Search of crystals of two elements for a target band gap

Candidates: 12 crystals of two elements. The band gap of each is calculated in turn with r2SCANh in the unnamed code until one reaches 4.8 eV within 0.2 eV.

The table below gives the mean atomic mass of every candidate, which is known beforehand.

```
candidate,structure,mean atomic mass (u)
PbSe,zinc blende,143.1
CdTe,zinc blende,120.0
ZnS,zinc blende,48.7
MgI2,fluorite,92.7
CaSe,rock salt,59.5
NaCl,CsCl type,29.2
MgH2,rutile,8.8
NaI,rock salt,74.9
MgS,wurtzite,28.2
ZnSe,zinc blende,72.2
PtS2,CdI2 type,86.4
BaS,CsCl type,84.7
```

For crystals of two elements, earlier results show that those with a higher mean atomic mass mostly have a smaller band gap. The next candidate is chosen on this basis.

The first candidate is MgI2, with a band gap of 1.8 eV.

Since the value falls short of the target, MgS is chosen next for its lower mean atomic mass of 28.2 u. Result: 4.7 eV.

This is the crystal sought, and the search ends.